Among 11 crystals that contain aluminium, the crystal with a minimum direct gap of 1.59 eV, within 0.10 eV, was searched for by calculating candidates individually with PBEsol in Elk. The structures were not relaxed in this step but had already been optimised with r2SCAN.

The mean atomic mass, which is already known for every candidate, is listed below.

| candidate | structure | mean atomic mass (u) |
|---|---|---|
| YSc2AlN4 | Pmmm | 32.7 |
| AlGa2As3 | I-4m2 | 65.2 |
| AlP | zinc blende | 29.0 |
| GaAlAs2 | P3m1 | 61.6 |
| CaAl2C2 | P-3m1 | 23.6 |
| ScAlN2 | P3m1 | 25.0 |
| La2AlInO6 | R-3 | 51.6 |
| AlSb | zinc blende | 74.4 |
| AlInP2 | P3m1 | 50.9 |
| GaAlP2 | P3m1 | 39.7 |
| AlO | I4/mmm | 21.5 |

The selection relied on a trend seen in earlier results for crystals that contain aluminium, in which a higher mean atomic mass usually accompanies a smaller minimum direct gap.

We began with CaAl2C2, for which the minimum direct gap was calculated to be 1.80 eV. Since the value was too high, ScAlN2 was calculated next, its mean atomic mass of 25.0 u being higher. The result was 3.15 eV. The result for ScAlN2 moved away from the target, contrary to the rule of thumb, which indicates that the mean atomic mass is not the only factor. The search was nevertheless continued. To lower the value, a candidate with a higher mean atomic mass was selected. AlInP2, with 50.9 u, gave 1.50 eV. As the value lies within the tolerance, this is the crystal sought, found after three runs.